# Tuning the lattice parameter a of MgS (rock salt) by share of Mg replaced by Ba

This entry seeks the share of Mg replaced by Ba at which MgS (rock salt) has a lattice parameter a of 6.012 Å. A deviation of 0.050 Å is accepted. The runs use PBEsol in VASP 6.6.1. Each run must use one of the settings 0, 25, 50, 75 and 100 %.

A first calculation at 100 % yields 6.331 Å. The opening run used the extreme setting at one end. Its value lay above the target. The remaining candidates all lie on one side of it. Of these, 50 % comes next. It yields 5.925 Å. The target falls between the runs at 50 % and 100 %. The next run is placed at 75 %. The result is 6.152 Å. The results for 50 % and 75 % straddle 6.012 Å. The two settings are neighbours, so no setting lies between them. Neither result is close enough. The closest setting is 50 %, with a value of 5.925 Å. The target would be reached at about 60 % on a straight line.